Finding the share of Ge replaced by Si that gives PdPtGe2 (Pmc2_1) a chosen lattice parameter c

We seek the share of Ge replaced by Si at which PdPtGe2 (Pmc2_1) has a lattice parameter c of 5.688 Å, to within 0.010 Å. The answer comes from MACE-MPA-0 calculations run in MACE 0.3.16. Runs can be carried out at 0, 25, 50, 75 and 100 %, and at no other setting.

The first setting tried is 100 %. It gives 5.546 Å. The first run used an extreme setting, and its value was too low. Only settings on one side therefore remain. The next run uses 75 %. It gives 5.609 Å.

The last two runs define a straight line that meets the target at roughly 44 %. The setting 50 % lies closest to this. It gives 5.641 Å. A straight line through the last two runs reaches the target at about 13 %. The nearest available setting is 25 %, which gives 5.715 Å. The settings 25 % and 50 % are neighbours, and their results enclose the target of 5.688 Å. Both fall outside the tolerance. Of the two, 25 % is closer, with 5.715 Å. The target would be reached at about 34 % on a straight line between them.